At which biaxial strain in the (100) plane does MgTaNbO6 (P-42_1m) attain an in-plane stress of 7.89 GPa, within 0.80 GPa? The question was addressed by a series of PBEsol calculations in the unnamed code. Only the settings -3, -1.5, +1.5 and +3 % can be used for the runs.

At +1.5 %, the first calculation yielded 4.15 GPa. As the result is too low and more stretching needs more tensile stress, the search was moved accordingly. With +3 %, 8.28 GPa was obtained. This lies within the tolerance, and the search was completed.